For ScGaO3 (R3c), the question is which biaxial strain in the (0001) plane brings the density to 5.18 g/cm³ within 0.01 g/cm³. Calculations with PET-MAD-S 1.6+D3(BJ) in UPET were used to find out. It should be said that runs could only be carried out at -2, -1, 0, +1 and +2 %, and no intermediate settings were considered.

The first run, at -2 %, gives 5.24 g/cm³. It is known that stretching a crystal usually lowers its density. As the result up to this point was too high, this pointed towards 0 %, which gave 5.12 g/cm³. A linear estimate from the last two runs puts the target at roughly -1.0 %, so the next run was at -1 %, the closest setting available. It gives 5.18 g/cm³. The result is within the tolerance of the target, so the search finished after three runs.

The runs are set out below in the order they were done.

```
strain (%),density (g/cm³)
-2,5.24
0,5.12
-1,5.18
```